**Formation energy among crystals of space group C222**

The task is to find, among 13 crystals of space group C222, one with a formation energy of -0.5862 eV/atom, within 0.1000 eV/atom. Candidates are calculated one by one with PBE in SIESTA 5.4.2. For guidance, here is the known mean atomic mass of each candidate:

```
candidate    mean atomic mass (u)
LaSc3Si4Ge4                 56.39
Hf2TiWSi8                   67.78
HfSiGe2O8                   39.99
TiNb2VO8                    34.38
TiAl8Ag3                    48.94
AuPtSn8                    134.17
Al6Sb4AsP                   62.90
AlIn4SbAs6                  88.13
Nb2Al5Ga                    48.81
Cr8CN3                      39.17
TaNb2Si6                    59.47
ZrTa2Si6                    69.07
Ti3NbO8                     30.37
```

The choice is guided by earlier results. For crystals of space group C222, a higher mean atomic mass mostly means a higher formation energy. HfSiGe2O8 is calculated first and gives -2.1259 eV/atom. Since the result is too low, the next choice is AlIn4SbAs6, with a higher mean atomic mass of 88.13 u. The calculation gives -0.1649 eV/atom. The last two results, joined by a straight line, suggest a mean atomic mass of about 77.79 u. Next is ZrTa2Si6, whose mean atomic mass of 69.07 u comes nearest. It gives -0.5269 eV/atom. Its result lies within the tolerance of the target value, -0.5862 eV/atom. This crystal is the one sought.